## Biaxial strain in the (100) plane as a control on the density of ZrTiSi2 (P2_1/m)

The question here concerns ZrTiSi2 (P2_1/m): for what biaxial strain in the (100) plane is its density equal to 5.007 g/cm³, within 0.007 g/cm³? I address it with PBE, as implemented in VASP 6.6.1. The available data are limited to the settings -1, -0.5, 0, +0.5 and +1 %.

The first run, at +0.5 %, gives 4.899 g/cm³. It is known that stretching a crystal usually lowers its density. With the current value too low, this points me towards -0.5 %, where the result is 4.971 g/cm³.

The straight line through the previous two results meets the target near -1.00 %. I chose -1 % as the closest setting and obtained 5.008 g/cm³. With this result inside the tolerance, no further runs are needed. The search took three runs.